The question is at which biaxial strain in the (010) plane the volume per atom of ZrTiO4 (P2/c) reaches 12.88 Å³. A tolerance of 0.02 Å³ is allowed. Calculations with PBEsol in VASP answer it. The available settings are -1, 0, +1 and +2 %. No others can be used.

At 0 %, the first run yields 12.78 Å³. The value so far is too low. We know that stretching a crystal usually gives it more volume. The next setting is therefore +2 %. It gives 12.97 Å³. A linear estimate puts the target at about +1.1 %. The closest setting we can use is +1 %. This yields 12.88 Å³. That lies within the tolerance. The search took three runs.